Selection among crystals that contain sodium by mean nearest-neighbour distance

The task is to find which of 9 crystals that contain sodium has a mean nearest-neighbour distance of 3.505 Å, within 0.030 Å. The mean nearest-neighbour distance is calculated for one candidate at a time with MACE-MPA-0 in MACE. The following table lists the mean atomic mass, already known, for each candidate.

```
candidate     structure  mean atomic mass (u)
NaBi3        Cu3Au type                   162
NaNdZr2O6         Fm-3m                    45
NaTiBrN             R3m                    41
NaLaTi2O6          Imm2                    35
NaLi2C3N3O3          Cm                    14
NaMg4As2P        P4/mmm                    38
NaLiNbSbO6           R3                    34
Na3PS4          P-42_1c                    29
NaLiFe2Bi2         P4mm                    93
```

For crystals that contain sodium, earlier results indicate that the mean nearest-neighbour distance is mostly larger where the mean atomic mass is higher. This trend is used to select the next candidate.

For the first candidate, NaNdZr2O6, the mean nearest-neighbour distance comes out as 2.247 Å.

With the value too low, the next choice is NaBi3, whose mean atomic mass of 162 u is higher. The calculation gives 3.509 Å.

This lies within the tolerance, which identifies this crystal as the one sought.